At what strain along [111] under uniaxial stress does the mean nearest-neighbour distance of InP (zinc blende) reach 2.534 Å, to within 0.002 Å? We answer this with calculations using PBEsol in Quantum ESPRESSO. Runs are available at -2.4, -1.2, 0, +1.2 and +2.4 % only, so the answer must be sought among these settings.

A first calculation at -2.4 % yields 2.522 Å.

Our value is too low at this stage. Since stretching a crystal usually moves its atoms apart, the next setting to try is -1.2 %, and it gives 2.534 Å. The value is now close enough to 2.534 Å, and no further runs are needed.